A search over oxygen-doped crystals for a chosen change in volume per atom

Which of 10 oxygen-doped crystals has a change in volume per atom of -0.80 %, give or take 0.20 %? To answer this, we calculate the change in volume per atom of one candidate after another, using PBEsol in VASP. The following table shows the distance to the site's neighbours for each candidate, as obtained in earlier calculations.

```
candidate   crystal structure                     defect  mean distance to neighbours (Å)
LiH2N                     I-4  O-doped, cell of 32 atoms                             1.02
AlGa5As2N4               P3m1  O-doped, cell of 36 atoms                             2.09
Sn3N4                    P31c  O-doped, cell of 28 atoms                             2.09
Cs3BrCl2                P-3m1  O-doped, cell of 24 atoms                             3.26
Hf2SnC               P6_3/mmc  O-doped, cell of 32 atoms                             2.30
WN                   wurtzite  O-doped, cell of 36 atoms                             2.11
TaNb5C6                   R32  O-doped, cell of 24 atoms                             2.18
TaMoN                  P4/nmm  O-doped, cell of 24 atoms                             2.25
Ti4BS2N                 P-3m1  O-doped, cell of 32 atoms                             2.16
K2NaCl3                 P-3m1  O-doped, cell of 24 atoms                             2.92
```

The choice of candidates is guided by earlier results for oxygen-doped crystals, in which a larger distance to the site's neighbours mostly comes with a smaller change in volume per atom.

We start with O-doped TaMoN, whose change in volume per atom comes out as 0.22 %.

Too high. A crystal with a larger distance to the site's neighbours should bring us closer, so we try O-doped Hf2SnC with 2.30 Å, which gives -0.81 %.

This matches the target of -0.80 %, so the search stops after two runs.